Among crystals of space group C2, a crystal with the wanted band gap

Which of these 10 crystals of space group C2 has a band gap of 0.8 eV, to within 0.2 eV? We work through them one at a time with GLLB-SC in GPAW 26.7.0. Before these calculations, all structures had been relaxed with PBEsol.

The candidates and their known mean atomic mass are listed in the table below.

| candidate | mean atomic mass (u) |
|---|---|
| YSc2Ga3N6 | 39 |
| Ti3GeO8 | 29 |
| SiSnSe4 | 77 |
| GeSeS | 61 |
| Si3Ge5Sn2 | 68 |
| CdHg2Te3 | 149 |
| SiGeO4 | 27 |
| Sc4Te3Se3 | 80 |
| Hf3Si3N8 | 52 |
| Si5Ge2C3 | 32 |

A useful guide for crystals of space group C2: in earlier results, a higher mean atomic mass mostly came with a smaller band gap. We choose candidates with this in mind. For GeSeS, the first candidate, the band gap is 2.9 eV. Too high. The next candidate is Sc4Te3Se3, with a higher mean atomic mass of 80 u, and it gives 1.5 eV. To bring the value down we choose a higher mean atomic mass: CdHg2Te3 has 149 u and gives 0.8 eV. The result lies within the tolerance, so this crystal is the one we wanted.